Which biaxial strain in the (10-10) plane puts the minimum direct gap of AlGa2N3 (P3m1) at 2.092 eV, within 0.020 eV? Calculations with LDA in SIESTA 5.4.2 settle it. All structures had been relaxed with PBE before these runs. Runs are only available at -1.2, 0, +1.2 and +2.4 %.

At 0 % the result is 2.294 eV. Too high, but one run can't show which way to move. A second run at +2.4 %: 1.876 eV.

Drawing a straight line through the last two results gives about +1.2 %. At +1.2 %, the closest setting, the result is 2.086 eV. That is within the tolerance, so the search stops here.